Locating the biaxial strain in the (001) plane that yields a desired density for ZnSe (zinc blende)

At which biaxial strain in the (001) plane does the density of ZnSe (zinc blende) reach 5.34 g/cm³, within 0.01 g/cm³? We answer this with Stillinger-Weber calculations in LAMMPS 22 Jul 2025. Runs can be carried out only at -1.5, -0.75, 0, +0.75 and +1.5 %, with no intermediate settings.

At 0 %, the initial calculation yields 5.26 g/cm³. −0.75 % is chosen next because the value is too low and stretching a crystal usually lowers its density. This run gives 5.30 g/cm³.

The last two results, joined by a straight line, meet the target at roughly −1.50 %. At −1.5 %, the nearest setting, the calculation yields 5.34 g/cm³. The result is close enough to the target of 5.34 g/cm³, so no further runs are needed.

The complete sequence of runs is given in the table below.

```
strain (%)  density (g/cm³)
0                      5.26
−0.75                  5.30
−1.5                   5.34
```